For Si5Ge6Pb (P3m1), the pressure giving a density of 4.85 g/cm³, to within 0.01 g/cm³, was sought through a series of calculations with HSE06 in the unnamed code. The available settings were limited to 0, 0.5, 1 and 1.5 GPa, and no runs were made at other values.

The run at 0 GPa came first and gave 4.75 g/cm³.

The result up to this point was too low. Because pressure raises the density, the setting was changed to 1 GPa. This gave 4.82 g/cm³.

The straight line through the two most recent results crossed the target near 1.43 GPa. At 1.5 GPa, the nearest available setting, the result was 4.85 g/cm³.

The target of 4.85 g/cm³ was thereby met within the tolerance, and the search ended after three runs.